Among 14 crystals of space group P3m1, the one with a transverse speed of sound of 2.07 km/s, within 0.10 km/s, is sought. The transverse speed of sound is calculated for one candidate at a time, with PET-OMat-S in UPET.

Earlier work provides mean nearest-neighbour distance for each candidate, as listed in the following table.

```
candidate	mean nearest-neighbour distance (Å)
TiTaNb2C2	2.178
HfTi2CN2	2.175
MnZn5O6	2.012
Cd2SeS	2.602
Ag2AuSb	2.936
In3NiPd	2.718
CoRh	2.525
NiCu3Pt	2.430
Pt2RhIr	2.712
Nb2Cr2SiC3	2.171
YScGaN3	2.265
Al3GaIn2N6	1.949
Lu3ScOs8	2.745
NiPtIr2	2.628
```

It has been found for crystals of space group P3m1 that, where the mean nearest-neighbour distance is larger, the transverse speed of sound is mostly lower. This guides the search.

For Nb2Cr2SiC3, taken first, a transverse speed of sound of 4.13 km/s is found.

This is too high. So a crystal with a larger mean nearest-neighbour distance is taken next: Lu3ScOs8, with 2.745 Å. It gives 1.89 km/s.

By a linear estimate, a mean nearest-neighbour distance of about 2.699 Å is needed. The closest remaining candidate is Pt2RhIr (2.712 Å). The result is 2.05 km/s.

The target of 2.07 km/s is met by this crystal. The search stops here.